Screening point defects in crystals that contain tellurium for a target change in volume per atom

This workflow searches 8 point defects in crystals that contain tellurium for a change in volume per atom of -2.444 %, accepting results within 0.100 %. Each candidate is calculated in turn with r2SCAN+D3(BJ) in the unnamed code. Earlier calculations give the following values of distance to the site's neighbours for the candidates.

| candidate | crystal structure | defect | mean distance to neighbours (Å) |
|---|---|---|---|
| BiSb3Te6 | P1 | I-doped, cell of 30 atoms | 3.3370 |
| Pt2TeSe2S | P3m1 | 25% Cl | 2.5627 |
| Ga3InTeS3 | P3m1 | Zn-doped, cell of 32 atoms | 2.3939 |
| Bi3SbTe5Se | R3m | I-doped, cell of 40 atoms | 3.2114 |
| Sn2TeSeS2 | Cm | P-doped, cell of 24 atoms | 2.5992 |
| BiSbTeSe2 | R3m | As-doped, cell of 35 atoms | 2.7182 |
| Mg2Cd3Te3Se2 | Cm | Br-doped, cell of 30 atoms | 2.8743 |
| Cd3TeSe2 | P3m1 | 25% P | 2.5595 |

The choice of candidate is guided by earlier results for point defects in crystals that contain tellurium: in these, the distance to the site's neighbours and change in volume per atom mostly rise together, so a larger distance to the site's neighbours points to a larger change in volume per atom. The search starts with P-doped Sn2TeSeS2. Its change in volume per atom comes out at -0.803 %. Too high. The next choice is Cd3TeSe2 with 25% P, whose distance to the site's neighbours of 2.5595 Å is smaller, and it yields -2.413 %. That matches the target within the tolerance, and the search stops.